At what biaxial strain in the (11-20) plane does the density of CaPt5 (P6/mmm) reach 15.59 g/cm³, to within 0.03 g/cm³? This is answered with a series of PBEsol calculations in VASP. The permitted settings are fixed at -2, -1, 0, +1 and +2 %, and no other values can be requested.

The first run, at 0 %, gives 15.78 g/cm³.

At this point the result is too high. It is known that stretching a crystal usually lowers its density, so the search moves to +1 %, obtaining 15.59 g/cm³.

That is within the tolerance of the target value, and no further runs are needed.